## Finding the biaxial strain in the (0001) plane that gives YAl3 (P6_3/mmc) a chosen density

Aim: find the biaxial strain in the (0001) plane at which YAl3 (P6_3/mmc) has a density of 3.80 g/cm³, within 0.01 g/cm³. Method: r2SCAN, run in VASP. The choice is restricted to -3.6, -2.4, -1.2 and 0 %.

The first run, at 0 %, gives 3.60 g/cm³.

-2.4 % is tried next because the value so far is too low and stretching a crystal usually lowers its density. The result is 3.75 g/cm³.

A straight line through the last two runs reaches the target at about -3.2 %. The nearest available setting, -3.6 %, gives 3.80 g/cm³.

That meets the target of 3.80 g/cm³ within the tolerance, so no further runs are needed.